To identify which of 9 crystals of space group Fm-3m reaches a formation energy of −0.79 eV/atom, within 0.08 eV/atom, the candidates are calculated in turn with PBEsol in VASP.

The volume per atom of each candidate is known from earlier calculations and is listed below.

\begin{tabular}{lr}
\hline
candidate & volume per atom (Å³) \\
\hline
Rb2HgRuF6 & 20.91 \\
Na2MnF6 & 12.41 \\
Ru3Si & 13.24 \\
Sr2MnBiO6 & 13.11 \\
In3Bi & 27.52 \\
ZrV2PbO6 & 10.90 \\
BaBiO3 & 16.63 \\
Na6I3N & 29.94 \\
Sr2RuBiO6 & 14.56 \\
\hline
\end{tabular}

Among crystals of space group Fm-3m, a higher formation energy is mostly seen where the volume per atom is larger, according to earlier results. This guides the selection. As the first candidate, Na2MnF6 is calculated, and its formation energy comes out as −2.57 eV/atom. Too low a value is obtained, so the search moves to a larger volume per atom. For Rb2HgRuF6, with 20.91 Å³, the result is −1.97 eV/atom. This is too low, so a crystal with a larger volume per atom is taken next: Na6I3N, with 29.94 Å³. It gives −0.74 eV/atom. The crystal sought is thus found after three runs.